The aim is to find, among 15 crystals that contain selenium, a crystal whose elastic constant C12 comes to 27 GPa within 3 GPa. The elastic constant C12 of one candidate at a time is calculated with SevenNet-0 in SevenNet 0.13.0. The table below shows the mean nearest-neighbour distance of every candidate, as known from earlier calculations.

| candidate | structure | mean nearest-neighbour distance (Å) |
|---|---|---|
| MgSe | rock salt | 2.7564 |
| AlAuTeSe | R3m | 2.5202 |
| MgSe | wurtzite | 2.5978 |
| ZnSe | wurtzite | 2.4871 |
| Ge2Sn4Te5Se | P3m1 | 2.9699 |
| HgSbSe2 | R-3m | 2.9493 |
| Mg2SeS | R3m | 2.5042 |
| LaTiSeO2 | P4/mmm | 2.2991 |
| NaBiTeSe | R3m | 3.0657 |
| Zn4TeSe3 | P3m1 | 2.5096 |
| Pb2SeS | R-3m | 3.0387 |
| KAuSeO6 | P312 | 1.9703 |
| YAgSeO | R3m | 2.4972 |
| MgCdSe2 | P-4m2 | 2.6244 |
| Mg5HgSe2S4 | P3m1 | 2.4991 |

The choice of candidates followed a trend seen in earlier results for crystals that contain selenium, where a larger mean nearest-neighbour distance mostly comes with a lower elastic constant C12.

A first calculation, for Mg2SeS, returns 36 GPa. That result is too high, so the next candidate is a crystal with a larger mean nearest-neighbour distance: MgSe (wurtzite), whose mean nearest-neighbour distance is 2.5978 Å. It gives 37 GPa. The result for MgSe (wurtzite) moved away from the target, against the rule of thumb, which shows that the mean nearest-neighbour distance is not all that matters. The search continues from here. To bring the value down, the search turns to MgCdSe2, which has a larger mean nearest-neighbour distance of 2.6244 Å. Its result is 27 GPa. This crystal is the one that was looked for, and the search stopped here.